We look for a minimum direct gap of 0.9 eV, within 0.1 eV, among 11 crystals of three elements. Each candidate is calculated in turn with r2SCAN+rVV10 in VASP 6.6.1. Structural relaxation was done first, with rev-vdW-DF2, and the calculations here were run on the resulting structures.

Below, the candidates are listed with their known mean atomic masses.

```
candidate  structure  mean atomic mass (u)
MgSnO2          P4mm                 43.75
InAlN2          Pmma                 42.45
AlBN2           Pmmn                 16.45
SnPS3           C2/m                 49.17
SnPb3O4           Pm                100.54
BaGeBr4       P4/nmm                 88.26
Sn2AsBr       Pmn2_1                 98.06
NiPS3           C2/m                 37.17
WTeSe          P-6m2                130.14
InB7N8          Cmm2                 18.91
GeSb2Te4        R-3m                118.08
```

Earlier results for crystals of three elements show that those with a higher mean atomic mass mostly have a smaller minimum direct gap. This guides the choice of the next candidate. The first candidate is InB7N8, with a minimum direct gap of 3.1 eV. Above the target. Next is Sn2AsBr, with a mean atomic mass of 98.06 u, which is higher. The calculation gives 0.9 eV. The result is within the tolerance. This is the crystal we were searching for.